### Matching a wanted volume per atom within crystals that contain manganese

Which of 9 crystals that contain manganese has a volume per atom of 19.61 Å³, within 0.30 Å³? We calculate the volume per atom for one candidate at a time with PBE in VASP 6.6.1.

We already know the mean atomic mass of each candidate. The values follow.

| candidate | structure | mean atomic mass (u) |
|---|---|---|
| Mn5NiSb5As4 | P4/n | 82.8 |
| MnGeO4 | Cmmm | 31.9 |
| Sm2Mn2Fe15 | R-3m | 65.7 |
| Mg4MnPt | C222 | 57.9 |
| TiVMnCo | P4mm | 53.2 |
| VMnAlCo | F-43m | 47.9 |
| Mn3CoNiPd | P4mm | 64.8 |
| Ti4MnTl2 | I4/mcm | 93.6 |
| MnCoBiSb3 | Pm | 114.7 |

The search draws on earlier results for crystals that contain manganese, which show that a higher mean atomic mass mostly comes with a larger volume per atom.

The search begins with MnCoBiSb3. Its volume per atom comes out at 22.15 Å³. To bring the result down toward the target, we choose a lower mean atomic mass: Ti4MnTl2 with 93.6 u, giving 19.80 Å³. This crystal matches the target of 19.61 Å³, so no further candidate is needed.